# Finding a suitable effective hole mass among crystals that contain thallium

The aim is to find, among 15 crystals that contain thallium, a crystal whose effective hole mass is 0.869 mₑ to within 0.060 mₑ. Candidates were calculated one after another using PBE in the unnamed code. The following table lists the minimum direct gap of each candidate, taken from earlier calculations.

```
candidate     structure  minimum direct gap (eV)
TlAu7O4            C2/m                     0.68
Y3ZnTlP4          P-43m                     1.83
V2Tl4O7           P-3m1                     2.62
CsTlCl3           Fm-3m                     1.56
TlPbI3             Cmcm                     2.16
YTlO3               R32                     1.28
ScZnTlO4            R3m                     1.02
Tl2Cd2I3Cl3       P-4m2                     1.49
Ba2NaTlI6        P4/mmm                     2.63
Tl3AsSe2S            Cm                     0.94
ScTlTeSe            R3m                     0.87
InTlBrCl           P4mm                     1.77
Cs2TlPb3I9        P-3m1                     1.52
In2Tl2IBr2Cl       P4mm                     1.55
GaTlF4            I-4m2                     4.69
```

In earlier results for crystals that contain thallium, crystals with a larger minimum direct gap have mostly shown a larger effective hole mass. This observation is used to choose among the candidates. A first calculation on In2Tl2IBr2Cl yields 0.434 mₑ. As the result falls short of the target, the search moves to a larger minimum direct gap. The next candidate, TlPbI3 (2.16 eV), yields 0.810 mₑ. This is the crystal that was looked for, and the search concludes after two runs.